Crystals of space group P3m1 screened by effective hole mass

The question was which of 14 crystals of space group P3m1 had an effective hole mass of 0.25 mₑ, within 0.01 mₑ. It was answered by PBEsol calculations in GPAW, one candidate after another.

Earlier calculations had already given the band gap for every candidate, as shown in the following table.

| candidate | band gap (eV) |
|---|---|
| CaZnHgTe3 | 0.456 |
| NaLiS2 | 1.089 |
| Al8AsP7 | 1.694 |
| ZnCd5SeS5 | 0.701 |
| Mg3Se2S | 2.565 |
| Zn3Be3Se5S | 2.042 |
| MgHgS2 | 0.797 |
| ZnCdHg2S4 | 0.303 |
| Ag2PbAsI | 0.326 |
| Mg3Cd5SeS7 | 1.113 |
| CaZn3SeS3 | 1.663 |
| Mg4TeSe3 | 1.613 |
| MgZn2Cd3S6 | 1.360 |
| MgGePN | 1.267 |

For crystals of space group P3m1, earlier results indicated that the effective hole mass is mostly larger where the band gap is larger. This was used to pick candidates. The first calculation, for ZnCdHg2S4, gave an effective hole mass of 0.13 mₑ. The result was below the target, and the next candidate was chosen with a larger band gap. This was CaZnHgTe3 (0.456 eV), which gave 0.29 mₑ. A linear estimate from the last two results placed the target near a band gap of 0.418 eV. The closest remaining candidate was Ag2PbAsI, at 0.326 eV, which gave 0.25 mₑ. The target of 0.25 mₑ was met by Ag2PbAsI, at 0.25 mₑ, after three runs.